At which biaxial strain in the (0001) plane does the mean nearest-neighbour distance of CaSi2 (R-3m) come to 2.621 Å, within 0.003 Å? We answer this with PBEsol runs in the unnamed code. We can run the calculations only at -2.4, -1.2, 0, +1.2 and +2.4 %.

We begin with -1.2 %, which yields 2.604 Å. The value so far is too low. Since stretching a crystal usually moves its atoms apart, the next run moves to +1.2 %, which gives 2.641 Å.

From the last two runs a straight line gives roughly -0.1 %. We take 0 % as the nearest setting. Result: 2.622 Å. The value is close enough to 2.621 Å, so the search closes after three runs.